Which of 12 crystals that contain zirconium has a maximum zone-centre phonon frequency without LO shift of 830.50 cm⁻¹, within 20.00 cm⁻¹? The search answers this by calculating one candidate at a time with PBEsol in VASP 6.6.1. Earlier calculations give the bulk modulus for every candidate. They are listed below.

```
candidate,bulk modulus (GPa)
ZrCuPb2 (P4/nmm),90
ZrGeO4 (P-42_1m),212
ZrO2 (P4_2/nmc),191
ZrB (rock salt),170
ZrTi3O8 (C222),190
ZrRuTe (half-Heusler),156
Mg2ZrTiO6 (P4/mmm),179
ZrWSi (Ima2),200
Zr2NbCN2 (I4mm),274
ZrPdSi (Pnma),177
ZrSiO4 (Cmmm),248
ZrGe2O6 (P-31m),226
```

Among crystals that contain zirconium, a higher bulk modulus mostly goes with a higher maximum zone-centre phonon frequency without LO shift. The search uses this to pick candidates. The search starts with ZrB. The result is 447.76 cm⁻¹. This is below the target. The next crystal is ZrSiO4, whose bulk modulus of 248 GPa is higher. It gives 833.87 cm⁻¹. The target of 830.50 cm⁻¹ is reached within the tolerance. This crystal is the answer, found after two runs.